Calculations at the PBEsol level in the unnamed code were used to locate the share of Hf replaced by Mn at which Hf3GaC (Cmcm) attains a lattice parameter b of 11.3764 Å, to within 0.0100 Å. Runs can be carried out only at 0, 5.56, 8.33 and 16.67 %, with no intermediate settings.

The search starts at 5.56 % with a result of 11.3473 Å.

This falls below the target, so a second run at 16.67 % was needed to see which way to proceed, and it gives 11.4601 Å.

According to a linear estimate from the last two runs, the target is reached at about 8.4 %. At 8.33 %, the closest available setting, we find 11.3752 Å.

Since this is within the tolerance, the search is complete after three runs.